Searching crystals of two elements for a target linear thermal expansion coefficient at 300 K

Among 14 crystals of two elements, the search looks for a linear thermal expansion coefficient at 300 K of 10.7 ×10⁻⁶/K, within 0.4 ×10⁻⁶/K. Each candidate receives its own calculation with PBEsol in VASP.

The table below lists the shear modulus for each candidate, taken from earlier calculations.

| candidate | structure | shear modulus (GPa) |
|---|---|---|
| NbB | Cmcm | 212.56 |
| Ni3O2 | R-3m | 20.12 |
| NiSb | NiAs type | 56.77 |
| WMo2 | I4/mmm | 136.70 |
| LaCu | Pnma | 14.64 |
| CdAs2 | I4_122 | 20.25 |
| Al2O3 | C2/m | 102.64 |
| Al2O3 | R-3c | 154.43 |
| AgPt | P-3m1 | 62.13 |
| YN | rock salt | 128.84 |
| Ni3Se2 | R32 | 53.43 |
| PtW | Pmma | 164.29 |
| Rb3As | P6_3/mmc | 4.94 |
| TaSi2 | P6_222 | 151.70 |

In earlier results for crystals of two elements, the linear thermal expansion coefficient at 300 K is mostly smaller when the shear modulus is higher. The candidates are chosen with this in mind. LaCu comes first and gives 14.0 ×10⁻⁶/K. Too high. A candidate with a higher shear modulus follows, namely Ni3Se2 at 53.43 GPa, and yields 10.7 ×10⁻⁶/K. The search ends here, after two runs, with this crystal as the answer.